The aim is to find a crystal among 11 crystals of three elements whose minimum direct gap is 3.15 eV, accurate to 0.10 eV. Candidates are run one at a time with revTPSS in VASP. For the structures, we used geometries relaxed with r2SCAN.

We already have the mean atomic mass for all the candidates. It is given in the table below.

```
candidate  structure  mean atomic mass (u)
Cd2SeS        Pmn2_1                 83.96
BaPdS3      P6_3/mmc                 67.99
Na3SbO4        I-43m                 31.84
Na3SbS4        I-43m                 39.87
VAgO3            R-3                 41.36
HfSiO4       P-42_1m                 45.10
GaPO4            I-4                 27.45
AlBAs2            Cm                 46.91
SrMgS2        P4/mmm                 44.01
BiVO4       I4_1/amd                 53.99
Pb2SeS          R-3m                131.36
```

The choice is guided by earlier results for crystals of three elements, in which candidates with a higher mean atomic mass mostly have a smaller minimum direct gap.

We start with BiVO4, which gives 2.67 eV.

The result is too low. Choosing a lower mean atomic mass, we take HfSiO4, whose mean atomic mass is 45.10 u, and get 3.22 eV.

This crystal is the one sought, which ends the search after two runs.